Screening crystals of space group I-4m2 for a set maximum zone-centre phonon frequency without LO shift

This search runs through 8 crystals of space group I-4m2, one PBEsol+D3(BJ) calculation in SIESTA 5.4.2 at a time, until a maximum zone-centre phonon frequency without LO shift of 311.3 cm⁻¹, within 7.0 cm⁻¹, turns up.

Each candidate's bulk modulus comes from earlier calculations and appears in the table below.

| candidate | bulk modulus (GPa) |
|---|---|
| Cd4HgSe5 | 57.0 |
| Zn5Te2S3 | 66.5 |
| Al5As2P3 | 82.8 |
| Zn4CdSe3S2 | 73.5 |
| MgCd4Se5 | 55.5 |
| Zn2HgTe2Se | 53.0 |
| Mg4CdSe3S2 | 54.4 |
| Mg2HgTe2Se | 43.8 |

Earlier data on crystals of space group I-4m2 suggest that the bulk modulus and the maximum zone-centre phonon frequency without LO shift rise together: a higher bulk modulus mostly comes with a higher maximum zone-centre phonon frequency without LO shift. The choice of candidates follows this.

First up is Cd4HgSe5, yielding 211.4 cm⁻¹.

To raise the value, we try Zn4CdSe3S2, with a bulk modulus of 73.5 GPa, which is higher. It returns 320.7 cm⁻¹.

To bring the value down, we try Zn5Te2S3, with a bulk modulus of 66.5 GPa, which is lower. It returns 313.4 cm⁻¹.

This is the crystal the search is after, found after three runs.